# Setting the band gap of TiSi2O6 (C2) through the biaxial strain in the (001) plane

The biaxial strain in the (001) plane is sought at which the band gap of TiSi2O6 (C2) reaches 4.25 eV, within 0.01 eV. This is answered by calculations with PBEsol in CP2K. Calculations can be carried out at -1.6, -0.8, 0, +0.8 and +1.6 %, and at no other settings.

The starting point is -1.6 %. There, 4.31 eV is found. Too high a value was returned by the first run. That run had been made at an extreme setting. For this reason the remaining candidates all lie on one side, and 0 % is taken next. The result is 4.25 eV. The target of 4.25 eV is therefore reached within the tolerance. The search stops here.